For LiMg (WC type), we look for the biaxial strain in the (10-10) plane that gives a mean nearest-neighbour distance of 2.960 Å, to within 0.003 Å. Each run is an MEAM calculation in LAMMPS. We can carry out runs at -1.5, -0.75, 0 and +0.75 % and at no other settings.

The search opens with a run at 0 %, which gives 3.021 Å. So far the value is too high. Physics gives a clear hint here: stretching a crystal usually moves its atoms apart. Following that hint, we move to -0.75 % and obtain 2.988 Å. By a straight-line estimate from the two latest runs, we need about -1.39 %. The closest setting is -1.5 %, which gives 2.961 Å. This meets the tolerance, and no further runs are needed.